Search among 11 crystals of two elements for a density of 1.205 g/cm³, within 0.300 g/cm³. Each density is calculated separately, with WC in GPAW 26.7.0.

The mean atomic mass is known for all of them. It is listed below.

<table>
<tr><th>candidate</th><th>structure</th><th>mean atomic mass (u)</th></tr>
<tr><td>AuSn</td><td>CsCl type</td><td>158</td></tr>
<tr><td>PbO2</td><td>rutile</td><td>80</td></tr>
<tr><td>GaAg</td><td>CsCl type</td><td>89</td></tr>
<tr><td>Al2Ru</td><td>I4/mmm</td><td>52</td></tr>
<tr><td>WC</td><td>WC type</td><td>98</td></tr>
<tr><td>ZrO2</td><td>I4_1/amd</td><td>41</td></tr>
<tr><td>CoAg</td><td>CsCl type</td><td>83</td></tr>
<tr><td>LiMg</td><td>CsCl type</td><td>16</td></tr>
<tr><td>LuBi</td><td>rock salt</td><td>192</td></tr>
<tr><td>Mg2Sn</td><td>antifluorite</td><td>56</td></tr>
<tr><td>Hg2O</td><td>Pn-3m</td><td>139</td></tr>
</table>

In crystals of two elements, the density is mostly higher where the mean atomic mass is higher. Earlier results show this, and we use it to choose. Start with Mg2Sn. Result: 3.629 g/cm³. Since the result is too high, the next candidate has a lower mean atomic mass. This is ZrO2, with 41 u. Its result: 4.837 g/cm³. With ZrO2 the result got worse, not better. So the mean atomic mass is not the whole story. The search continues. Since the result is too high, the next candidate has a lower mean atomic mass. This is LiMg, with 16 u. Its result: 1.286 g/cm³. LiMg reaches the target with 1.286 g/cm³.